Which of 13 crystals of space group Imm2 has a maximum zone-centre phonon frequency without LO shift of 539.7 cm⁻¹, to within 10.0 cm⁻¹? To answer this, the maximum zone-centre phonon frequency without LO shift is calculated with PBE in Quantum ESPRESSO 7.5 for one candidate at a time.

The volume per atom of each candidate is known from earlier calculations and is listed below.

```json
[
  {"candidate": "Mg3Se2S", "volume per atom (Å³)": 25.6},
  {"candidate": "Mg3ZnO4", "volume per atom (Å³)": 11.5},
  {"candidate": "Al2BAs2P", "volume per atom (Å³)": 19.1},
  {"candidate": "Nb2AsP", "volume per atom (Å³)": 16.9},
  {"candidate": "AlIn2Sb2As", "volume per atom (Å³)": 31.8},
  {"candidate": "NaNO2", "volume per atom (Å³)": 14.1},
  {"candidate": "GaIn2As2P", "volume per atom (Å³)": 26.5},
  {"candidate": "ZnCd2SeS2", "volume per atom (Å³)": 25.2},
  {"candidate": "TaNbN2", "volume per atom (Å³)": 10.9},
  {"candidate": "Al2GaAs2P", "volume per atom (Å³)": 22.6},
  {"candidate": "ScAlGaN3", "volume per atom (Å³)": 10.0},
  {"candidate": "In3SbP2", "volume per atom (Å³)": 29.5},
  {"candidate": "AlGaInP3", "volume per atom (Å³)": 22.6}
]
```

In earlier results for crystals of space group Imm2, the volume per atom and the maximum zone-centre phonon frequency without LO shift mostly move in opposite directions, those with a larger volume per atom having a lower maximum zone-centre phonon frequency without LO shift. This serves as a guide to the choice.

The first calculation, for Nb2AsP, gives a maximum zone-centre phonon frequency without LO shift of 366.6 cm⁻¹.

This result is too low, so a crystal with a smaller volume per atom is taken next: TaNbN2, with a volume per atom of 10.9 Å³. It gives 579.5 cm⁻¹.

On a linear estimate, the target should be met at a volume per atom near 12.0 Å³. Mg3ZnO4, with a volume per atom of 11.5 Å³, is the nearest of the remaining crystals and gives 539.9 cm⁻¹.

This crystal is therefore the one sought, and the search ends.